Matching a required band gap within a set of crystals of four elements

Which of 14 crystals of four elements has a band gap of 3.2 eV, within 0.2 eV? Candidates were calculated one at a time using mBJ in VASP 6.6.1. The crystal structures had been relaxed with r2SCAN beforehand. The mean atomic mass of each candidate was already known and is listed below.

```
candidate,structure,mean atomic mass (u)
MgZnW2N4,Imm2,64
Hf2SiSnO8,Cmm2,53
AlGaIn3N5,R3m,51
LaYTa2O8,C2,60
Sc2AlGaO6,Cm,28
HfZnAu2S4,I-42m,96
HfSi2GeO8,I-4m2,36
HfTi2SiO8,Pmmm,36
Cd2GePbAs4,I-4,101
LaTa2AlO8,Cm,55
NaScSe2O6,Pnma,32
Ge2Sb2Te4Se,Cm,109
HgPb2B2O6,R-3m,67
CsAlSiO4,P6_3,36
```

Previous results for crystals of four elements had shown that a higher mean atomic mass was mostly accompanied by a smaller band gap, and the next pick was based on this.

Ge2Sb2Te4Se was calculated first. Its band gap came out at 0.3 eV. Too low. The next candidate, HgPb2B2O6, had a lower mean atomic mass (67 u) and gave 3.3 eV. The result met the target of 3.2 eV within the tolerance, so this was the crystal being sought.